## Finding the share of O replaced by S that gives Al4CO4 (Cmc2_1) a target gap between filled and empty levels

We look for the share of O replaced by S at which Al4CO4 (Cmc2_1) has a gap between filled and empty levels of 2.27 eV, within 0.06 eV, and run r2SCAN-L calculations in VASP to find it. A prior relaxation with HSE06 provides the crystal structures for these calculations. For this question, the data set offers runs at 0, 3.12, 6.25 and 12.5 % and nowhere else.

Starting at 0 %, the calculation gives 4.09 eV. A value that is too high at the outermost setting leaves only one direction open. The search therefore tries 3.12 % next and obtains 3.08 eV. A straight line through the two latest runs hits the target at roughly 5.6 %. At 6.25 %, the nearest available setting, the result is 2.42 eV. That step points the right way but falls short, so we go further, to 12.5 %, which yields 2.14 eV. Between 6.25 % and 12.5 % the result passes the target of 2.27 eV, but both values stay outside the tolerance and no further setting is available. The best result is 2.14 eV, at 12.5 %. A straight line through the two results reaches the target at about 9.6 %.